We sought which of 11 crystals of space group P2/m has a longitudinal speed of sound of 5.757 km/s, within 0.100 km/s, calculating the longitudinal speed of sound one candidate at a time with PET-OMat-S in UPET. Table entries below give the volume per atom of each candidate as known from earlier calculations.

\begin{tabular}{lr}
\hline
candidate & volume per atom (Å³) \\
\hline
Au3Pd2Pt2Rh & 16.1 \\
HfTiNbRuN4 & 10.6 \\
Ti2CoRuSi8 & 15.2 \\
TiNb2N3 & 10.6 \\
Co5Pt & 11.8 \\
MnCoSb4 & 20.7 \\
Al5Cu2Ru3 & 13.4 \\
Nb2VRe & 16.2 \\
TaW7 & 16.4 \\
CoPtRu2Si8 & 15.0 \\
ScAl2In3N6 & 11.4 \\
\hline
\end{tabular}

Among crystals of space group P2/m, a larger volume per atom has mostly gone with a lower longitudinal speed of sound in earlier results, and the choice of candidates is guided by this. The first candidate is MnCoSb4, with a calculated longitudinal speed of sound of 4.439 km/s. Since the result falls short of the target, we moved to a smaller volume per atom and calculated TaW7 (16.4 Å³), obtaining 4.904 km/s. The value lies below the target, and the next candidate, CoPtRu2Si8, has a smaller volume per atom of 15.0 Å³. It yields 5.748 km/s. The search therefore ends with this crystal, which is the one that was sought.